Of 14 crystals with the Heusler structure, which reaches an elastic constant C44 of 85.4 GPa (tolerance 3.0 GPa)? Each candidate is calculated in turn with SevenNet-0 in SevenNet 0.13.0.

Candidates and their mean nearest-neighbour distance from prior calculations:

| candidate | mean nearest-neighbour distance (Å) |
|---|---|
| Li2CdGe | 2.79 |
| ScZn2Ru | 2.73 |
| LiGa2Co | 2.55 |
| LiGa2Au | 2.77 |
| GaFeCo2 | 2.48 |
| Li2InCd | 2.90 |
| Li2CdSn | 2.92 |
| Al2CoRh | 2.55 |
| ZnFeCo2 | 2.48 |
| ScNi2Sb | 2.70 |
| ScCd2Ru | 2.91 |
| LiSc2Co | 2.80 |
| HfNi2Sb | 2.72 |
| Li2CdSi | 2.74 |

Among crystals with the Heusler structure, those with a larger mean nearest-neighbour distance have mostly had a lower elastic constant C44 in earlier results. The choice follows this trend.

The first candidate, Li2CdSi, gives 37.0 GPa. Since the value is below the target, GaFeCo2 follows, with its smaller mean nearest-neighbour distance of 2.48 Å. It gives 86.7 GPa. That matches the target within tolerance. The search ends with this crystal.